Matching a desired minimum direct gap within a set of crystals that contain fluorine

Our question is which of 12 crystals that contain fluorine has a minimum direct gap equal to 6.586 eV, within a tolerance of 0.200 eV. We answer it by calculating one candidate at a time, with LDA in GPAW. Before these calculations were made, the structures were relaxed with PBE. The table below gives the mean atomic mass of each candidate, which is known in advance.

| candidate | structure | mean atomic mass (u) |
|---|---|---|
| SnPb3F10 | Pmmm | 66 |
| CaLiInF6 | P-31c | 31 |
| Ca2PF | R-3m | 33 |
| LiAlF4 | R-3m | 18 |
| HfGe3F10 | Pmmm | 42 |
| Tl3BiF6 | Fm-3m | 94 |
| ZnCdF4 | I4_1/amd | 42 |
| CsBe2BO3F2 | R32 | 28 |
| NaF | rock salt | 21 |
| MgZnF4 | I4_1/amd | 28 |
| BiF3 | P6_3/mmc | 66 |
| AlF3 | R-3c | 21 |

For crystals that contain fluorine, earlier results suggest a simple rule: where the mean atomic mass is higher, the minimum direct gap is mostly smaller. We let this rule guide the search.

The first candidate is Tl3BiF6, with a calculated minimum direct gap of 2.530 eV.

Because this is too low, the next run is for ZnCdF4, a crystal with a lower mean atomic mass (42 u). It yields 2.650 eV.

This is too low, so we next choose a crystal with a lower mean atomic mass: NaF, whose mean atomic mass is 21 u. It gives 5.718 eV.

Since the value is too low, the next candidate should have a lower mean atomic mass. We take LiAlF4 (18 u) and find 6.578 eV.

With this result we have found the crystal we were looking for, and no further candidates need to be examined.